# Tuning the in-plane stress of PtSb (NiAs type) through the biaxial strain in the (0001) plane

Using VASP 6.6.1 and r2SCAN, we look for the biaxial strain in the (0001) plane at which the calculated in-plane stress of PtSb (NiAs type) equals -2.7 GPa, allowing a deviation of 0.3 GPa. Only -2, -1, +1 and +2 % are available as settings for the runs, and any answer must be chosen from among them.

We begin with a run at -1 %, which gives -2.0 GPa. Since the value is too high and more stretching needs more tensile stress, there is no need to test settings on the other side. The next run, at -2 %, produces -3.7 GPa. Since -2 % and -1 % are neighbouring settings and neither of their results comes within the tolerance of the target, there is nothing left to try, even though the target of -2.7 GPa lies between them. We therefore record -1 %, with -2.0 GPa, as the closest setting, and note that linear interpolation puts the target at about -1.4 %.